## Longitudinal speed of sound across crystals of three elements: a targeted search

The question is which of 10 crystals of three elements reaches a longitudinal speed of sound of 4.235 km/s to within 0.090 km/s. Candidates are calculated one after another with Stillinger-Weber in LAMMPS. Known mean atomic mass of the candidates:

| candidate | structure | mean atomic mass (u) |
|---|---|---|
| Hg5Se2S3 | Cm | 125.71 |
| Hg4Se3S | Pm | 133.92 |
| Cd5Se4S | Imm2 | 91.00 |
| Zn5TeS4 | R3m | 58.27 |
| Zn3HgSe4 | Cm | 89.08 |
| Zn6Te5S | P-4m2 | 88.53 |
| Zn2TeS | R3m | 72.60 |
| Hg3Se2S | I-4m2 | 131.96 |
| Hg7Te5Se2 | Cm | 157.15 |
| Hg6TeS5 | C2 | 124.29 |

Within crystals of three elements, the mean atomic mass and the longitudinal speed of sound have so far tended to move in opposite directions, those with a higher mean atomic mass mostly having a lower longitudinal speed of sound. This informs the selection.

The first candidate is Hg6TeS5, and its longitudinal speed of sound comes out at 3.437 km/s. The result falls short of the target. The next candidate therefore has a lower mean atomic mass: Cd5Se4S (91.00 u), which gives 4.213 km/s. This crystal meets the target of 4.235 km/s, which concludes the search after two runs.